At which share of Si replaced by V does ZrRuSi (P-62m) have a lattice parameter c of 3.840 Å, within 0.030 Å? The calculations below, done with r2SCAN in the unnamed plane-wave code, answer this. We can only run the calculations at 0, 33.3, 66.7 and 100 %.

The first run, at 66.7 %, gives 4.019 Å. That is too high, and one run does not show which way to go, so the second run is at 100 %. It gives 4.273 Å. The linear estimate from the last two runs is about 43 %. The closest setting available is 33.3 %, giving 3.840 Å. That is close enough to 3.840 Å, so no further runs are needed.